Among 11 crystals that contain germanium, we look for one whose elastic constant C11 comes to 62.2 GPa, allowing 10.0 GPa either way. We calculate the elastic constant C11 with SevenNet-l3i5+D3(BJ) in SevenNet 0.13.0, one crystal at a time.

Here are the candidates together with their formation energies, taken from earlier calculations.

```json
[
  {"candidate": "CdGeCl6", "structure": "R3", "formation energy (eV/atom)": -1.02},
  {"candidate": "Cd2GeSnO6", "structure": "R3", "formation energy (eV/atom)": -1.46},
  {"candidate": "Zr2NiPtGe2", "structure": "P-4m2", "formation energy (eV/atom)": -0.88},
  {"candidate": "Zr2SiGeO8", "structure": "I-4m2", "formation energy (eV/atom)": -2.85},
  {"candidate": "Ge5SnN8", "structure": "I-4", "formation energy (eV/atom)": -0.08},
  {"candidate": "Mg2TiGeO6", "structure": "R3", "formation energy (eV/atom)": -2.60},
  {"candidate": "MgGeO3", "structure": "P4mm", "formation energy (eV/atom)": -1.95},
  {"candidate": "Hf2SiGeO8", "structure": "I-4", "formation energy (eV/atom)": -2.94},
  {"candidate": "CdAg2GeSe4", "structure": "I-42m", "formation energy (eV/atom)": -0.24},
  {"candidate": "SiGeS4", "structure": "P-4m2", "formation energy (eV/atom)": -0.54},
  {"candidate": "Zn2GeSnO6", "structure": "R3", "formation energy (eV/atom)": -1.58}
]
```

Let us use what is already known about crystals that contain germanium. For these crystals, earlier results show that a higher formation energy mostly comes with a lower elastic constant C11, and this helps us decide which candidate to try.

First we take Zr2SiGeO8, for which the elastic constant C11 is 366.1 GPa. To bring the value down, a crystal with a higher formation energy is needed. CdAg2GeSe4, with a formation energy of -0.24 eV/atom, gives 58.2 GPa. This lies close enough to 62.2 GPa, so the search ends with this crystal after two runs.